The question to be answered is at which share of Ge replaced by Si the Poisson's ratio of Ge (diamond) reaches 0.26, within 0.01. It is answered by calculations with Tersoff in LAMMPS. The settings at which a calculation may be performed are restricted to 0, 37.5, 50, 87.5 and 100 %.

At 0 %, the calculation yields 0.20. The value from the first run, made at a limiting setting, is too low. The search is thus confined to one side, and 50 % is tried next, giving 0.23. Drawing a straight line through the two most recent results places the target at about 100 %. The calculation is carried out at 100 %, the setting closest to this, giving 0.28. If the last two points are joined by a straight line, the target is met at roughly 80 %. At 87.5 %, the nearest setting that can be used, the result is 0.26. The target of 0.26 is thus met within the tolerance, and the search is complete after four runs.